# Determination of the biaxial strain in the (001) plane that yields a target isotopically pure lattice thermal conductivity at 300 K in GaBAs2 (P-4m2)

The aim is to identify the biaxial strain in the (001) plane for which GaBAs2 (P-4m2) exhibits an isotopically pure lattice thermal conductivity at 300 K of 63.4 W/(m K) within 0.5 W/(m K). The calculations employ PET-MAD-S 1.6 as implemented in UPET 0.3.1. In the present work, only the settings -1, 0, +1 and +2 % were accessible to calculation.

The first run, at 0 %, gives 67.1 W/(m K). This value is too high, and since a single run does not indicate the direction of change, a second run is made at +1 %. It gives 63.4 W/(m K). The value thus meets the target of 63.4 W/(m K) within the stated tolerance, and the search ends here after two runs.